The task was to find the biaxial strain in the (0001) plane at which the mean nearest-neighbour distance of IrSn (NiAs type) reached 2.6808 Å, within 0.0020 Å. This was answered with calculations using PBEsol in VASP. Runs were limited to -1.6, -0.8, 0, +0.8 and +1.6 %, and the answer was sought among these settings only.

Starting at 0 %, the calculation returned 2.6910 Å. The value at that point was too high. Since stretching a crystal usually moves its atoms apart, the next run used -1.6 %, which gave 2.6701 Å. A straight line through the last two runs reached the target at about -0.78 %. The nearest available setting was -0.8 %, which gave 2.6804 Å. With 2.6804 Å at -0.8 %, the target of 2.6808 Å was met, after three runs.

The following table records every run, in the sequence in which it was done.

```
strain (%)  mean nearest-neighbour distance (Å)
0                                        2.6910
-1.6                                     2.6701
-0.8                                     2.6804
```